For Ti3Ta3Al2C4 (P-3m1), the biaxial strain in the (11-20) plane is sought at which the volume per atom equals 12.80 Å³ to within 0.03 Å³. The calculations use PBE in VASP. The available settings are limited to -1.6, -0.8, 0, +0.8 and +1.6 %, and no runs can be made at other values.

A first run is made at 0 %. It gives 13.10 Å³. The value obtained is too high. Physically, stretching a crystal usually gives it more volume. The search accordingly proceeds to −0.8 %, with a result of 12.94 Å³. A linear estimate through the two latest runs gives about −1.50 %. The run at the nearest setting, −1.6 %, yields 12.79 Å³. The result lies within the tolerance of the target value, so the search is complete after three runs.